Target maximum zone-centre phonon frequency without LO shift of NiS (NiAs type) via control of biaxial strain in the (0001) plane

This search determines the biaxial strain in the (0001) plane that brings the maximum zone-centre phonon frequency without LO shift of NiS (NiAs type) to 264 cm⁻¹, within 1 cm⁻¹. Calculations use PBE and are performed in the unnamed code. Runs are available only at the following settings: 0, +1.2, +2.4 and +3.6 %.

At 0 %, the calculated value is 273 cm⁻¹. Run 1 was made at an extreme setting, and its result was too high. The search therefore continues on one side only, with +2.4 %. Result: 264 cm⁻¹. This is within the tolerance, and the search ends.